Screening point defects in crystals that contain carbon for a target substitution energy

The task is to find, among 14 point defects in crystals that contain carbon, a crystal with a substitution energy of −2.046 eV, within 0.200 eV. Candidates are calculated one at a time with LDA in the unnamed code.

Values of distance to the site's neighbours for all candidates are available from previous calculations:

```
candidate	crystal structure	defect	mean distance to neighbours (Å)
Ti4VCrC4	C2/m	S-doped, cell of 30 atoms	2.23
NbSiC2	P6_3mc	P-doped, cell of 32 atoms	2.34
YTaC2	R-3m	Hf-doped, cell of 28 atoms	2.28
TaNbC2	P-6m2	W-doped, cell of 36 atoms	2.20
ZrHfC	Pmn2_1	Na-doped, cell of 24 atoms	2.39
TaC	WC type	Mo-doped, cell of 36 atoms	2.21
HfTa2C3	Immm	Si-doped, −1.5% biaxial strain in the (001) plane, cell of 30 atoms	2.38
Si3SnC4	P-43m	Al-doped, cell of 64 atoms	1.98
TaCr3CN3	P3m1	B-doped, cell of 32 atoms	2.16
WMo2C3	P-6m2	V-doped, cell of 24 atoms	2.15
Ta2Nb4C3	Cm	Sn-doped, cell of 27 atoms	2.41
Ti5Al2C3	R-3m	Mg-doped, cell of 40 atoms	2.23
Si3Ge3Sn2C2	R3m	In-doped, cell of 30 atoms	2.27
Si4Ge3C	Cm	N-doped, cell of 32 atoms	2.12
```

In earlier results for point defects in crystals that contain carbon, the substitution energy is mostly higher when the distance to the site's neighbours is larger. This relation is used to select the next candidate. First, W-doped TaNbC2 is calculated. Its substitution energy is 0.021 eV. This is above the target, so the next candidate has a smaller distance to the site's neighbours: N-doped Si4Ge3C, with a distance to the site's neighbours of 2.12 Å. It gives −2.091 eV. This crystal therefore meets the criterion, and the search stops after two runs.